## Worked example: choosing among crystals that contain germanium by bulk modulus

We want to find, among 10 crystals that contain germanium, a crystal with a bulk modulus of 182.7 GPa, allowing 3.0 GPa either way. The bulk modulus is calculated one candidate after another with PET-OMat-S in UPET 0.3.1.

The table below lists, for each candidate, the volume per atom obtained in earlier calculations.

\begin{tabular}{lr}
\hline
candidate & volume per atom (Å³) \\
\hline
Be2GaCo4Ge (R-3m) & 10.4 \\
Ti3Mo3SiGe2 (P-62m) & 15.6 \\
Si4GeC3 (P-4m2) & 12.6 \\
ZnGeP2 (I-42d) & 20.5 \\
Y2Re4GeSnC2 (Amm2) & 17.2 \\
Co6SiGe2 (P-6) & 11.5 \\
Fe2GeSn (P-6m2) & 16.3 \\
TiNiGe (half-Heusler) & 15.1 \\
TiNiWMoGe8 (Pm) & 16.3 \\
Ni3IrSi3Ge (Pm) & 13.2 \\
\hline
\end{tabular}

For crystals that contain germanium, earlier results indicate that volume per atom and bulk modulus mostly run against each other. A larger volume per atom tends to mean a smaller value of bulk modulus, and we let this steer the search.

1. First we calculate Y2Re4GeSnC2 and obtain a bulk modulus of 175.9 GPa.
2. That falls short, so we pick a candidate with a smaller volume per atom, namely Fe2GeSn (16.3 Å³), which yields 98.2 GPa.
3. The result for Fe2GeSn moved away from the target, against the rule of thumb, so the volume per atom is not all that counts. We continue the search. Since the result is too low, we choose Be2GaCo4Ge, whose volume per atom of 10.4 Å³ is smaller. The calculation gives 199.3 GPa.
4. If the last two results are joined by a straight line, the target falls at a volume per atom of about 11.4 Å³. The remaining candidate closest to this is Co6SiGe2, with 11.5 Å³, and we find 181.1 GPa.

This is the crystal we were looking for, and it took four runs to find it.